Among 10 crystals that contain indium, the aim was to find one with a bulk modulus of 125.41 GPa, within 6.00 GPa. Each candidate was calculated separately with PBEsol in the unnamed plane-wave code.

The table below lists the volume per atom of each candidate, taken from earlier calculations.

| candidate | volume per atom (Å³) |
|---|---|
| GaInTeS2 (Cc) | 28.128 |
| AlIn2As2P (Cm) | 25.297 |
| Ga3InSb2As2 (Cm) | 26.915 |
| La2InSi (Amm2) | 28.169 |
| Y2ScInN4 (R3m) | 13.058 |
| MgInNi2 (Heusler) | 14.168 |
| YGaIn2O6 (P-6m2) | 13.073 |
| Sc4InN5 (R-3m) | 11.425 |
| In4Se3S (Pm) | 24.966 |
| Ga3InAs2P2 (Pm) | 22.615 |

Among crystals that contain indium, a larger volume per atom had mostly come with a lower bulk modulus in earlier results, so this trend was followed when picking candidates.

The first candidate was AlIn2As2P, with a calculated bulk modulus of 64.80 GPa. To bring the value up, a candidate with a smaller volume per atom was needed. The choice was Ga3InAs2P2, at 22.615 Å³, and its result was 71.82 GPa. Since the result was below the target, I moved to a smaller volume per atom and took MgInNi2 (14.168 Å³). This gave 122.00 GPa. MgInNi2 met the target with 122.00 GPa, after three runs.